**Matching a target band gap across crystals that contain lutetium**

This search asks which of 11 crystals that contain lutetium has a band gap of 4.80 eV, within 0.20 eV. We calculate the band gap with PBE in GPAW, one candidate at a time. We take the crystal structures from relaxations carried out with PBEsol. The mean atomic mass is available in advance for every candidate and appears in the table below.

| candidate | structure | mean atomic mass (u) |
|---|---|---|
| LuNbO4 | P2_1 | 55.3 |
| LuRh2 | cubic Laves | 126.9 |
| LuTaO4 | Cmmm | 70.0 |
| Cs2LuAgI6 | Fm-3m | 131.0 |
| Lu2GaInO6 | P-6m2 | 63.0 |
| LuTaO4 | Pc | 70.0 |
| LuScAl2O6 | R3 | 37.0 |
| La2LuYO6 | P3m1 | 63.8 |
| CsLu2AsC | P4mm | 114.0 |
| LuPO4 | P2_1/c | 45.0 |
| LuScF6 | P2/m | 41.7 |

This trend holds for crystals that contain lutetium in earlier results: as the mean atomic mass gets higher, the band gap mostly gets smaller. It guides which candidate comes next.

For La2LuYO6, the first candidate, the calculation yields 4.09 eV. That is too low, so the next candidate has a lower mean atomic mass: LuNbO4, at 55.3 u. It gives 2.68 eV. The result for LuNbO4 moves away from the target, against the rule of thumb, so the mean atomic mass is not all that counts. To raise the value, the next candidate is LuScAl2O6, with a lower mean atomic mass of 37.0 u. It gives 4.85 eV. This crystal meets the target, and the search ends.